### Pressure and the lattice parameter c of Hf3Ti2Nb2C7 (Imm2): locating a target value

The task is to find the pressure at which Hf3Ti2Nb2C7 (Imm2) has a lattice parameter c of 21.982 Å. A deviation of 0.020 Å is allowed. Each run is a calculation with PBEsol, done in VASP 6.6.1. Only the following settings can be computed: 0, 5, 10 and 20 GPa.

The first setting is 20 GPa. The value there is 21.650 Å. We have a value that is too low. It is known that pressure usually shortens the lattice parameters. This points to 5 GPa as the next setting. That run gives 21.988 Å. This is within the tolerance, so the search ends.